Among 10 crystals of three elements, the aim is to find one with a minimum direct gap of 1.84 eV, within 0.08 eV, calculating one candidate at a time with RPBE in GPAW 26.7.0. Structural relaxation had already been done with PBEsol, and the calculations use those structures.

The mean atomic mass is already known for every candidate and is listed below.

| candidate | structure | mean atomic mass (u) |
|---|---|---|
| Sc2InN3 | C2/m | 41.13 |
| LiIO3 | P6_3 | 36.37 |
| Ti3Si3N8 | R3 | 24.28 |
| LiSbS2 | R-3m | 48.21 |
| CsPbBr3 | Amm2 | 115.96 |
| HfWO5 | I4mm | 63.19 |
| Al3BiAs2 | I-4m2 | 73.30 |
| ScInO3 | P6_3/mmc | 41.55 |
| GaInN2 | Cm | 53.14 |
| HfWO5 | Pmm2 | 63.19 |

Within crystals of three elements, earlier results show that the minimum direct gap is mostly smaller where the mean atomic mass is higher. This tendency guides the selection. For HfWO5 (Pmm2), the first candidate, the minimum direct gap comes out as 0.23 eV. Since the value is too low, a crystal with a lower mean atomic mass is chosen next. This is Ti3Si3N8, with 24.28 u, and it gives 1.79 eV. Since the result is close enough to the target of 1.84 eV, this is the crystal sought, found after two runs.